## Locating a required density among crystals of two elements

Target: a density of 5.515 g/cm³ ± 0.300 g/cm³. Candidates: 15 crystals of two elements. Method: PW91, VASP 6.6.1, one candidate per run.

For each candidate the mean atomic mass is known in advance. The table gives these values.

| candidate | structure | mean atomic mass (u) |
|---|---|---|
| GaCo | CsCl type | 64 |
| SiGe2 | I4/mmm | 58 |
| LiMg | P4/mmm | 16 |
| InP | rock salt | 73 |
| Li3Au | Fm-3m | 54 |
| Y2C | R-3m | 63 |
| HfPt | CsCl type | 187 |
| AlAg3 | Fm-3m | 88 |
| VSi2 | P6_222 | 36 |
| Hf3N4 | I-43d | 84 |
| Fe7W | Im-3m | 72 |
| HfSe2 | P4_2/nmc | 112 |
| NaBr | rock salt | 51 |
| MoGe2 | I4/mmm | 80 |
| SiC | NiAs type | 20 |

The choice is guided by earlier results for crystals of two elements: in most of them, a higher mean atomic mass is accompanied by a higher density.

1. The search starts with HfPt, which gives 16.738 g/cm³.
2. This is too high, so a crystal with a lower mean atomic mass is taken next: Y2C, with 63 u. It gives 4.569 g/cm³.
3. Linear estimate from the last two results: a mean atomic mass of about 73 u. The closest candidate left is InP, at 73 u, which gives 5.688 g/cm³.

This crystal meets the target of 5.515 g/cm³, which concludes the search after three runs.